Which of 8 crystals that contain arsenic reaches an elastic constant C13 of 53.6 GPa, within 0.9 GPa? WC calculations in GPAW test one candidate at a time. Earlier calculations already provide the formation energies of the candidates, shown here:

| candidate | structure | formation energy (eV/atom) |
|---|---|---|
| AlGaB2As4 | P-42m | -0.001 |
| Al2SbAs | P-4m2 | -0.266 |
| Al3AsP2 | I-4m2 | -0.551 |
| Al3As2P | P3m1 | -0.498 |
| AlAs | wurtzite | -0.450 |
| Al3AsP2 | P3m1 | -0.549 |
| Ga5As4P | I-4 | -0.323 |
| AlB2AsP2 | I-4m2 | -0.182 |

Since a higher formation energy has mostly meant a higher elastic constant C13 for crystals that contain arsenic in earlier results, the next candidate is picked by its formation energy.

Starting with Al3AsP2 (P3m1), the calculated elastic constant C13 is 44.2 GPa. To go up, the next choice is AlAs, whose formation energy of -0.450 eV/atom is higher. It gives 36.8 GPa. Moving away from the target, AlAs shows that formation energy is not the only factor. The search goes on. To go up, the next choice is AlB2AsP2, whose formation energy of -0.182 eV/atom is higher. It gives 74.8 GPa. A straight line through the last two results puts the target at a formation energy of about -0.332 eV/atom. Of those left, Ga5As4P comes nearest (-0.323 eV/atom) and gives 54.0 GPa. Ga5As4P gives 54.0 GPa and meets the target, after four runs.